The question is which of 10 crystals that contain bismuth has a minimum direct gap of 2.431 eV, within 0.100 eV. The minimum direct gap is calculated for one candidate at a time with GLLB-SC in GPAW. All structures used here come from an earlier relaxation with HSE06. The table below lists the mean atomic mass of each candidate, which is known in advance.

\begin{tabular}{lrr}
\hline
candidate & structure & mean atomic mass (u) \\
\hline
BiVO4 & I4\_1/amd & 54 \\
Ge2Bi2Te5 & Cm & 133 \\
BiO2 & C2/c & 80 \\
Li9BiSb2 & Immm & 43 \\
Na2BiSbO4 & C2 & 55 \\
Bi2SeO2 & I4/mmm & 106 \\
Ge2Bi2Se5 & Cm & 106 \\
Ge2Bi2S5 & Cm & 80 \\
Cs2AgBiCl6 & Fm-3m & 80 \\
Ba2TaBiO6 & C2/m & 76 \\
\hline
\end{tabular}

For crystals that contain bismuth, earlier results show that those with a higher mean atomic mass mostly have a smaller minimum direct gap. That helps decide which candidate to try next. First up is BiO2, and its minimum direct gap is 2.691 eV. Too high, so the next choice is Bi2SeO2, whose mean atomic mass is higher at 106 u. The result is 2.495 eV. That is within tolerance, so this crystal is the answer to the search.